The aim is to find the share of S replaced by Se at which the lattice parameter b of BaS2 (C2/c) comes to 4.75 Å, within 0.01 Å. Calculations with PBEsol in VASP are used for this. Calculations are possible at 0, 25, 50, 75 and 100 % and at no other settings.

A first run is made at 75 %. It gives 4.83 Å. As the value is above the target and one run cannot show the direction, the next run is at 25 %. The result is 4.75 Å. This value meets the tolerance, and no further runs are needed.